# Setting the minimum direct gap of BP (zinc blende) by strain along [111] under uniaxial stress

At which strain along [111] under uniaxial stress does the minimum direct gap of BP (zinc blende) reach 3.40 eV, within 0.02 eV? revPBE calculations in ABINIT 10.8.3 are used to find out. Runs are available only at -3, -2, -1 and 0 %.

A first calculation at -3 % yields 3.07 eV. With the first run at an end of the range and its result too low, the remaining candidates lie on one side. -2 % is run next and gives 3.18 eV.

A straight line through the last two runs reaches the target at about 0.0 %. The nearest available setting, 0 %, gives 3.40 eV. The search is complete after three runs, since this value is within the tolerance.